# Worked example: finding the pressure at which CO2 (P3_221) reaches a chosen band gap

In this exercise we ask at which pressure the band gap of CO2 (P3_221) reaches 9.150 eV, within 0.009 eV. We answer it with G0W0@PBEsol calculations in VASP. The atomic positions and cell shapes were taken from a relaxation with PBEsol. Only the settings 0, 2.5, 5, 7.5 and 10 GPa are open to us, so we work with these.

Run one is at 0 GPa and yields 9.049 eV. We began at one end of the range and got a value below the target. The search can only continue in one direction now. Trying 5 GPa gives 9.146 eV. That is within the tolerance of the target, so no further runs are needed.